This search runs through 13 crystals that contain hafnium, one calculation at a time, until one has a band gap of 4.2 eV, within 0.2 eV. All calculations use PBEsol in GPAW. The atomic positions and cell shapes come from an earlier relaxation with PBE, a different method from the one used for the values themselves.

The following table shows the mean atomic mass of each candidate, a property available before the search begins.

```
candidate,mean atomic mass (u)
Hf2SnPbO6 (Amm2),77.89
HfTiPb2O6 (I4/m),73.68
SrCaHfTiO6 (F-43m),45.00
HfRu (CsCl type),139.78
Hf2TiSe6 (Immm),97.63
Mg2ZrHfO6 (R3),41.43
HfGe2N4 (Pm),54.25
HfSO5 (Pnma),41.51
HfTiGe2 (Amm2),92.90
BaSrHfTiO6 (F-43m),54.73
HfTa4NbC2N4 (P3m1),89.60
HfTiO4 (P-42_1m),48.39
HfTi2C3 (I4/mmm),51.71
```

For crystals that contain hafnium, earlier results suggest a useful rule: where the mean atomic mass is higher, the band gap is mostly smaller. This helps decide which candidate to try.

First in line is HfRu, with a result of 0.0 eV.

The result is below the target. Turning to a crystal with a lower mean atomic mass, we pick BaSrHfTiO6 (54.73 u) and get 2.4 eV.

Since the value falls short, the search moves to HfSO5, whose mean atomic mass of 41.51 u is lower. It gives 4.1 eV.

This is close enough to the target of 4.2 eV, so this crystal is the one the search was looking for, found after three runs.